**Finding the pressure at which W4Si7Ge (Amm2) reaches a given density**

Using PBEsol in the unnamed code, we search for the pressure at which the density of W4Si7Ge (Amm2) lies within 0.02 g/cm³ of 10.26 g/cm³. Only the settings 0, 2, 4 and 8 GPa are open to calculation, so the search proceeds over this list alone.

A first calculation at 8 GPa yields 10.60 g/cm³. So far the value is too high. Since pressure raises the density, the next setting should lie on the side that corrects this, and we therefore try 4 GPa, which gives 10.44 g/cm³. The straight line through the two latest runs meets the target at about -0.5 GPa. Taking the nearest available setting, 0 GPa, we find 10.26 g/cm³. This is within the tolerance of the target, so the search ends here.